# Finding the strain along [0001] under uniaxial stress that gives LiIO3 (P6_3) a chosen density

Here the strain along [0001] under uniaxial stress serves as the setting to be tuned. The goal is a density of 4.64 g/cm³ for LiIO3 (P6_3), within 0.01 g/cm³, as calculated with PBEsol in VASP. Runs could be carried out at 0, +1, +2 and +3 % and at no other setting.

At 0 %, the result is 4.72 g/cm³.

The value obtained so far was too high. It is known that stretching a crystal usually lowers its density. The next run therefore used +1 %, on the side this points to. It gave 4.68 g/cm³.

A straight line through the last two runs reaches the target at about +2.0 %. The nearest available setting is +2 %, which gives 4.64 g/cm³.

The target was 4.64 g/cm³, and this result lies within the tolerance. The search therefore ends.